Which of 13 crystals that contain hafnium has a band gap of 1.94 eV, within 0.04 eV? The band gap is computed one candidate at a time with PBE in CP2K 2026.2. The structures were relaxed with PBE+D3(BJ) beforehand. Each candidate's mean atomic mass is known in advance:

```
candidate            mean atomic mass (u)
Hf2SnTe6 (P-3m1)                      138
HfS2 (CdI2 type)                       81
Hf4SeS7 (Pm)                           85
Hf3Nb2Te2Se8 (P3m1)                   107
ZrHfTa2S8 (P2/m)                       74
ZrHfSe2S2 (P3m1)                       82
HfReSe2S2 (P3m1)                       98
HfSnSeS3 (P3m1)                        79
HfPt2Te5Se (P3m1)                     143
Zr2Hf3S10 (C2/m)                       69
Hf3TiS8 (P2/m)                         70
HfSeS (P6_3mc)                         97
HfTiGe2O8 (Pmm2)                       42
```

The choice uses a trend from earlier results for crystals that contain hafnium: where the mean atomic mass is higher, the band gap is mostly smaller.

1. Starting with HfSeS: 0.00 eV.
2. As the value fell short of the target, Zr2Hf3S10, whose mean atomic mass is lower at 69 u, was calculated next and gave 0.78 eV.
3. Fell short. Next, HfTiGe2O8, whose mean atomic mass is lower at 42 u, gives 1.96 eV.

That is the one, so no further candidates need to be checked.